Selecting from films with (11-20) faces by ionisation energy

This search covers 11 films with (11-20) faces. It seeks an ionisation energy of 8.482 eV (tolerance 0.090 eV) and calculates it with PBEsol in VASP 6.6.1 for one candidate at a time. The table lists the band gap of every candidate, taken from earlier calculations.

```
candidate          crystal structure              film  band gap (eV)
In5SbAs4(11-20)                  R3m             6.6 Å          0.319
SiC(11-20)                  wurtzite  12.3 Å, H-capped          2.497
AlGa2P3(11-20)                  P3m1             7.7 Å          1.176
SiGe5C2(11-20)                  P3m1             9.0 Å          0.174
Li2HCl(11-20)                   R-3m             5.0 Å          3.271
Hg2PBr(11-20)                    R3m             4.3 Å          1.920
Al2AsP(11-20)                    R3m            17.7 Å          0.899
KBrF6(11-20)                     R-3            11.3 Å          3.689
Al3Ga2AsP4(11-20)                R3m             7.8 Å          1.151
AlGaSbAs(11-20)                 P3m1             6.2 Å          0.380
ZnGeO3(11-20)                    R3c            10.1 Å          1.127
```

Among films with (11-20) faces, a larger band gap has mostly gone with a higher ionisation energy in earlier results, and the choice follows this.

ZnGeO3(11-20) is run first and yields 7.010 eV. The result falls short, so the search moves to a larger band gap: SiC(11-20) (2.497 eV) yields 4.992 eV. Against the rule of thumb, SiC(11-20) moved the result away from the target, so band gap alone does not decide. The search continues. To bring the value up, KBrF6(11-20) follows, whose band gap of 3.689 eV is larger. Result: 8.530 eV. With this result the search is complete: this crystal meets 8.482 eV.